Dependence of the density of Ba2Hf3PbO9 (P4/mmm) on biaxial strain in the (110) plane

For Ba2Hf3PbO9 (P4/mmm), the biaxial strain in the (110) plane that gives a density of 8.94 g/cm³ within 0.02 g/cm³ is determined with PBE, using VASP. Runs are restricted to -1.5, -0.75, 0, +0.75 and +1.5 %.

At 0 %, a value of 8.77 g/cm³ is obtained in the first run. Because stretching a crystal usually lowers its density, and the value so far is too low, the search was moved to -0.75 %. A value of 8.86 g/cm³ was found. A linear estimate from the last two runs places the target at about -1.42 %. The run is made at -1.5 %, the nearest available setting, and gives 8.94 g/cm³. This lies within the tolerance of the target, and the search is stopped here.